Which biaxial strain in the (11-20) plane gives InP (wurtzite) a volume per atom of 25.252 Å³, within 0.040 Å³? Runs with Vashishta in LAMMPS 22 Jul 2025 settle it. Calculations can be done at -3, -2, -1 and 0 % and at no other setting.

The first run, at 0 %, gives 25.843 Å³. The current value is too high. It is known that stretching a crystal usually gives it more volume. This points to -2 %, and the run there gives 25.265 Å³. This meets the target of 25.252 Å³ within the tolerance, and the search ends after two runs.